This search looks for the strain along [100] under uniaxial stress at which the maximum zone-centre phonon frequency without LO shift of AlClO (Pmmn) comes to 834.9 cm⁻¹, to within 0.7 cm⁻¹. r2SCAN+rVV10 calculations, run in VASP. We can compute at -2, -1, 0, +1 and +2 %, and at no setting in between.

Starting at 0 %: 826.6 cm⁻¹.

Result too low, direction unknown. At -2 %: 820.0 cm⁻¹.

The last two runs put the target at about +2.5 % on a straight line. The closest setting, +2 %, gives 834.6 cm⁻¹.

That meets the target of 834.9 cm⁻¹ within tolerance. Search closed after three runs.